For MnCuO2 (P-1), the pressure is to be found at which the lattice parameter a equals 2.8297 Å within 0.0030 Å. To this end, a series of calculations is performed in VASP with PBEsol. Runs were possible at 0, 2.5, 5 and 10 GPa only, and the discussion below is confined to these settings.

At 0 GPa, the initial calculation yields a value of 2.8453 Å. At 5 GPa, the calculation gives 2.8143 Å. This setting was selected because the preceding value was too high and because pressure usually shortens the lattice parameters. Drawing a straight line through the two most recent results, the target would be met at approximately 2.5 GPa. The calculation is therefore made at 2.5 GPa, the nearest available setting, and gives 2.8297 Å. As this value is within the tolerance of the target, the search is concluded, having required three runs in total.